## Search over biaxial strain in the (0001) plane for a target volume per atom of Ag2PbAsI (P3m1)

For Ag2PbAsI (P3m1), the question was at which biaxial strain in the (0001) plane its volume per atom would equal 26.38 Å³, within 0.04 Å³. It was answered with PBEsol calculations run in VASP 6.6.1. Runs were possible only at -1.5, -0.75, 0, +0.75 and +1.5 %.

At 0 %, the first result was 26.73 Å³. The value so far was too high. Since stretching a crystal usually gives it more volume, the next run used -1.5 %, which gave 26.39 Å³. The result matched the target of 26.38 Å³ within the tolerance, and no further runs were made.